Task: find which of 14 crystals that contain lithium has a minimum direct gap of 6.2 eV, within 0.2 eV. Minimum direct gap is calculated one candidate at a time with r2SCAN+D3(BJ)-ATM in the unnamed code.

For each candidate, the volume per atom is available from earlier calculations. The values are as follows.

```
candidate      structure  volume per atom (Å³)
LiTaTeO6            Imma                  14.8
Li2O        antifluorite                   7.8
Li3AlGa2S6            C2                  19.4
Li2GaInO4           C2/m                   9.8
LiO             P6_3/mmc                   7.8
Li2TiF6         P4_2/mnm                  10.4
Li3LaBi2           P-3m1                  24.1
LiTaO3               R3c                  10.4
LiAuO             I4/mmm                  13.2
LiAgO             I4/mmm                  13.0
Li4AsH            I4_1/a                  14.7
Na2LiRh3O6          C2/m                  10.2
LiPTeO6             Imma                  11.4
LiTaS3               R3c                  18.8
```

In earlier results for crystals that contain lithium, the volume per atom and the minimum direct gap mostly move in opposite directions. A candidate with a larger volume per atom is therefore expected to have a smaller minimum direct gap.

LiAuO is calculated first and gives 2.0 eV.

To raise the value, Li2O (volume per atom 7.8 Å³, so smaller) is tried: 6.3 eV.

With this result inside the tolerance, this crystal is the answer. The search ends.